# Locating the pressure at which ZnCd5O6 (P-3m1) reaches the wanted density

This search fixes the pressure for which ZnCd5O6 (P-3m1) reaches a density of 7.97 g/cm³, give or take 0.04 g/cm³. Calculations: r2SCAN, VASP 6.6.1. The only settings we can calculate are 0, 5, 10 and 20 GPa.

At 5 GPa the calculation returns 8.20 g/cm³. We know that pressure raises the density. With the value too high, the next setting is 0 GPa, and it returns 7.95 g/cm³. That lies close enough to 7.97 g/cm³, and the search ends after two runs.